Tuning the volume per atom of ZnTe (P6_422) by strain along [0001] under uniaxial stress

The target is a volume per atom of 26.14 Å³ for ZnTe (P6_422), with an accepted deviation of 0.01 Å³. The required strain along [0001] under uniaxial stress is found from a series of r2SCAN calculations in the unnamed plane-wave code. Only the settings 0, +0.75, +1.5 and +2.25 % are available for runs.

The search is started at 0 %, where 25.92 Å³ is found. The next setting is +0.75 %, since the value so far is too low and stretching a crystal usually gives it more volume. The run with +0.75 % returns 25.99 Å³.

A linear estimate places the target at about +2.36 %. Since +2.25 % is the nearest setting available, the next run is made there, with a result of 26.14 Å³. The search therefore ends, the target of 26.14 Å³ having been reached within the tolerance after three runs.

A complete record of the runs is given in the following table, ordered as they were performed.

\begin{tabular}{lr}
\hline
strain (\%) & volume per atom (Å³) \\
\hline
0 & 25.92 \\
0.75 & 25.99 \\
2.25 & 26.14 \\
\hline
\end{tabular}